We determine, with PBEsol calculations in GPAW, the share of Nb replaced by Ta that brings the density of Nb2Ge2BiSb (P4mm) to 11.950 g/cm³ within 0.100 g/cm³. The available settings are limited to 0, 25, 50, 75 and 100 %.

A first calculation at 25 % gives 10.147 g/cm³. This falls short of the target. A second run at 50 % is needed to find the direction, and it gives 10.767 g/cm³. Drawing a straight line through the last two results gives about 98 % for the target. We use 100 %, the nearest available setting, and obtain 12.007 g/cm³. The result lies within the tolerance, so the search stops here.